# Pressure needed to reach a target lattice parameter c in Pb6SeS5 (C2/m)

The task is to find the pressure at which Pb6SeS5 (C2/m) has a lattice parameter c of 8.404 Å, to within 0.009 Å. The calculations use r2SCAN in VASP 6.6.1. Calculations are available only at the following settings: 0, 1, 2 and 4 GPa.

The first run, at 0 GPa, gives 8.500 Å. The value so far is too high. Since pressure usually shortens the lattice parameters, the next setting to try is 1 GPa, which gives 8.452 Å. The last two results, joined by a straight line, reach the target at about 2.0 GPa. Taking the nearest available setting, 2 GPa, gives 8.407 Å. That result is close enough to the target of 8.404 Å, and no further runs are needed.